**Which pressure gives Al2GaAs2P (P3m1) the wanted volume per atom**

At which pressure does the volume per atom of Al2GaAs2P (P3m1) reach 21.2 Å³, within 0.1 Å³? PBEsol calculations in VASP answer this. Only the settings 0, 1.5, 3, 4.5 and 6 GPa can be computed.

The first run, at 0 GPa, gives 22.0 Å³. The value so far is too high. Since pressure lowers the volume per atom, the next run uses 1.5 GPa, which gives 21.6 Å³. A straight line through the two latest results meets the target near 3.0 GPa, so the next run uses 3 GPa and gives 21.2 Å³. That result meets the target of 21.2 Å³ within the tolerance. The search stops after three runs.